## Mean nearest-neighbour distance across crystals of space group R-3m: finding a crystal with a set value

Suppose a mean nearest-neighbour distance of 3.28 Å is required, within 0.04 Å. Which of 15 crystals of space group R-3m provides it? We calculate candidates one at a time, using VASP with PBE. The table gives the known mean atomic mass of the candidates.

| candidate | mean atomic mass (u) |
|---|---|
| Li4Tl2CS | 60.07 |
| Al4NiIrRu2 | 70.12 |
| ZrTiN2 | 41.78 |
| TiNbO4 | 34.13 |
| Li3FeNi3O8 | 25.38 |
| KBiTe2 | 125.82 |
| MgSiP2 | 28.58 |
| ZrHgN2 | 79.96 |
| CdPbS2 | 95.93 |
| Zn6AlSn | 67.25 |
| NbAlC2 | 35.98 |
| VS | 41.50 |
| Sc8AlGaN10 | 29.82 |
| LiBiO2 | 61.98 |
| RbBiS2 | 89.64 |

Since earlier results for crystals of space group R-3m show that a higher mean atomic mass mostly comes with a larger mean nearest-neighbour distance, the mean atomic mass serves as a guide.

1. For VS, the first candidate, the result is 2.50 Å.
2. To bring the value up, the next candidate has a higher mean atomic mass: CdPbS2 (95.93 u). It returns 2.83 Å.
3. Too low, then. Next is KBiTe2, whose mean atomic mass of 125.82 u is higher, and it yields 3.28 Å.

Here we have found the crystal in question, and no further run is needed.